# Search over biaxial strain in the (0001) plane for a target strain normal to the plane of Zr2AlRh4Sb (R-3m)

Calculations with MACE-MPA-0 in MACE 0.3.16 were used to find the biaxial strain in the (0001) plane giving Zr2AlRh4Sb (R-3m) a strain normal to the plane of -1.1 %, within 0.2 %. Runs were possible only at the following settings: -2, -1, +1 and +2 %.

At -2 %, the first run gave 2.5 %.
Because a crystal that is stretched in a plane usually gets thinner across it and the value so far was too high, the setting +1 % was tried next. It gave -1.1 %.
With this the target was reached within the tolerance. The search took two runs in total.